Films that contain zinc: search for a crystal with the required electron affinity

This record covers a search among 8 films that contain zinc for an electron affinity of 3.82 eV within 0.04 eV. The electron affinity of each candidate was calculated individually, using PBE in GPAW with local orbitals. The structures were not relaxed in these runs. They had been relaxed earlier with PBEsol. Previously calculated band gaps of the candidates are listed below.

```
candidate       crystal structure                    film  band gap (eV)
MgZnO2(100)                Pmn2_1                   9.8 Å           2.11
ZnSe(110)             zinc blende                  11.9 Å           1.83
ZnCdSe2(11-20)               P3m1                   6.2 Å           2.02
ZnO(001)                rock salt                   6.4 Å           0.76
Na2Zn2S3(010)              P2_1/c                   7.1 Å           2.44
CaZn2Sb2(0001)                  –  8 Å, Zn at the surface           0.32
TiZnO3(0001)                  R-3                   9.2 Å           3.12
ZnBeS2(11-20)                 R3m                   5.4 Å           2.62
```

Among films that contain zinc, earlier data showed band gap and electron affinity mostly moving in opposite directions: a larger band gap usually meant a smaller electron affinity. Candidates were picked accordingly.

The search started with ZnBeS2(11-20), which gave 3.64 eV. To bring the value up, a smaller band gap was needed. Na2Zn2S3(010), at 2.44 eV, was calculated and returned 2.42 eV. For Na2Zn2S3(010), the value went the wrong way despite the band gap. Other factors evidently played a part, and the search went on. With the result too low, the search moved to a smaller band gap: CaZn2Sb2(0001) (0.32 eV), which gave 4.77 eV. With the result too high, the search moved to a larger band gap: ZnSe(110) (1.83 eV), which gave 3.81 eV. This crystal matched the requirement, and the search ended after four runs.